The minimum direct gap of BP (zinc blende) as a function of biaxial strain in the (111) plane

For BP (zinc blende) I wanted the biaxial strain in the (111) plane at which the minimum direct gap reaches 4.3 eV, within 0.1 eV. I searched for it with G0W0@PBEsol calculations in VASP 6.6.1. All structures come from an earlier relaxation with PBEsol, and I used them as they were. The settings are limited to -4.5, -3, -1.5 and 0 %, so any run has to use one of them.

I began with a run at −1.5 % and got 4.1 eV. The value is too low, and one run alone does not show the direction. A second run at −4.5 % gave 3.4 eV. A straight line through the last two runs reaches the target at about −0.6 %. The nearest setting available is 0 %, and it gave 4.3 eV. Since this lies within the tolerance, no further runs were needed. The search took three runs in total.